The question was which of these 12 crystals of space group I-4m2 has an elastic constant C13 of 45.4 GPa, give or take 4.0 GPa. I ran the candidates one by one with MACE-MPA-0 in MACE.

Here is the formation energy of each candidate from earlier calculations.

\begin{tabular}{lr}
\hline
candidate & formation energy (eV/atom) \\
\hline
WMoB2 & -0.448 \\
LaFePtSi2 & -0.853 \\
GaIn4As4P & -0.254 \\
LaTi2TaO8 & -3.107 \\
TiMnN & -0.820 \\
Zn4CdS5 & -0.774 \\
ErNiCuSi2 & -0.723 \\
HfCdAs2O8 & -1.928 \\
AlGa2Sb3 & -0.165 \\
ZrHfO4 & -3.620 \\
GaIn2Sb2P & -0.151 \\
HfNbSi2O8 & -3.028 \\
\hline
\end{tabular}

The choice follows a trend seen for crystals of space group I-4m2: where the formation energy is higher, the elastic constant C13 is mostly lower.

I started with Zn4CdS5, which gave 56.4 GPa.

The result was above the target. So I went to a higher formation energy and chose ErNiCuSi2 (-0.723 eV/atom). That gave 97.1 GPa.

The result for ErNiCuSi2 moved away from the target, against the rule of thumb. So formation energy isn't all that counts. I carried on with the search. Since the value is too high, we move to a higher formation energy. The candidate is GaIn2Sb2P (-0.151 eV/atom), which gives 40.9 GPa.

A straight line through the last two results puts the target at a formation energy of about -0.197 eV/atom. Of those left, AlGa2Sb3 comes nearest, at -0.165 eV/atom. It gave 39.7 GPa.

That didn't follow the rule. The result for AlGa2Sb3 moved away from the target, so more than formation energy matters here. I kept going. Since the last result was too low, a candidate with a lower formation energy was taken. For GaIn4As4P (-0.254 eV/atom), 47.9 GPa was obtained.

This one fits, so I stopped here.